# Looking among films that contain palladium for one with the wanted maximum atomic spin moment

Which of these 13 films that contain palladium has a maximum atomic spin moment of 1.0 μB, within 0.1 μB? To find out, I calculate the maximum atomic spin moment for one candidate at a time with PBE in VASP. Before these calculations, the structures had been relaxed with PBEsol.

From earlier calculations, the density of states near the Fermi level of each candidate is already known. Here they are:

| candidate | crystal structure | film | DOS within 0.2 eV of the Fermi level (states/eV per atom) |
|---|---|---|---|
| Fe3Co5Pd2(110) | – | 10 Å, Pd at the surface | 0.855 |
| NiPd(11-20) | R-3m | 5.3 Å | 1.685 |
| FePdRh2(110) | – | 8 Å, Fe at the surface | 1.349 |
| Ni6AuPd(110) | – | 8 Å, Au at the surface | 1.614 |
| CoAu3Pd(100) | – | 8 Å, Co at the surface | 1.336 |
| Ni3Pd(110) | – | 8 Å, Pd at the surface | 1.693 |
| CrPdSiSb(10-10) | – | 7 Å, Si at the surface | 0.619 |
| MnCoNiPd(110) | – | 8 Å, Co at the surface | 1.034 |
| Mn2NiPd(110) | – | 8 Å, Mn at the surface | 0.555 |
| Fe2CoPd(110) | P4/mmm | 3.8 Å | 0.917 |
| CrPdSbAs(10-10) | – | 7 Å, As at the surface | 0.541 |
| Co3PdRu3Si3Ge2(100) | – | 14 Å, Pd at the surface | 0.728 |
| Co3Pd(100) | Imm2 | 7.7 Å | 1.065 |

For films that contain palladium, earlier results suggest that the density of states near the Fermi level and the maximum atomic spin moment mostly move in opposite directions: a higher density of states near the Fermi level tends to mean a smaller maximum atomic spin moment. I chose the candidates with this in mind.

The first calculation, for CrPdSiSb(10-10), gave 3.1 μB. The result lies above the target. The next candidate was FePdRh2(110), with a higher density of states near the Fermi level of 1.349 states/eV per atom, and it gave 3.2 μB. With FePdRh2(110), the result went the wrong way, which shows that the density of states near the Fermi level doesn't decide everything. I continued the search. Since the result is above the target, I moved to a higher density of states near the Fermi level and took Ni3Pd(110) (1.693 states/eV per atom), which gave 0.8 μB. From the two latest results, a straight line suggests a density of states near the Fermi level of roughly 1.664 states/eV per atom. Among the remaining candidates, NiPd(11-20) is closest with 1.685 states/eV per atom. Its result was 0.9 μB. That matches the target of 1.0 μB within the tolerance, so this is the crystal I was looking for. It took four runs to find it.